For WMoS4 (P-6m2), we search for the biaxial strain in the (0001) plane that brings the band gap to 0.814 eV, allowing a deviation of 0.003 eV. All runs use PBE+D3(BJ) in VASP. Only the following settings are available for runs: 0, +0.5, +1 and +1.5 %.

The first run, at +1.5 %, gives 0.692 eV. An initial calculation at the limit of the range gave a value below the target. Only settings in one direction are therefore left, and +0.5 % follows with 0.815 eV. This result is close enough to the target of 0.814 eV, and we stop here after two runs.